### A target minimum optical phonon frequency among crystals of three elements

There are 12 candidates, all crystals of three elements. The goal is a minimum optical phonon frequency of 161 cm⁻¹, with a tolerance of 5 cm⁻¹. Calculations use PET-OMat-S in UPET, one crystal at a time.

Known values of the bulk modulus, from earlier calculations, are as follows:

| candidate | bulk modulus (GPa) |
|---|---|
| Al2TeC (R3m) | 59 |
| Co6CuPd (Pmm2) | 177 |
| Sc3HfCu8 (R3m) | 108 |
| TiNiSi2 (P4/mmm) | 144 |
| Zn2TeSe (R3m) | 48 |
| Co3Pd3Sb2 (P4mm) | 137 |
| Si5GeC4 (Cm) | 157 |
| NiAuPd2 (P3m1) | 161 |
| CdHgS2 (P3m1) | 51 |
| NbW3Si8 (C2/m) | 205 |
| CoCuPt2 (R3m) | 199 |
| TaW2Mo (F-43m) | 260 |

Among crystals of three elements, a higher bulk modulus mostly goes with a higher minimum optical phonon frequency. Earlier results show this. The choice of candidate follows it.

Candidate one is CdHgS2. Result: 33 cm⁻¹. The result falls short of the target. So the search moves to a higher bulk modulus, picking NbW3Si8 (205 GPa). The result is 141 cm⁻¹. That is too low. The next candidate has a higher bulk modulus: TaW2Mo, at 260 GPa. It gives 165 cm⁻¹. This is the crystal sought. The search ends after three runs.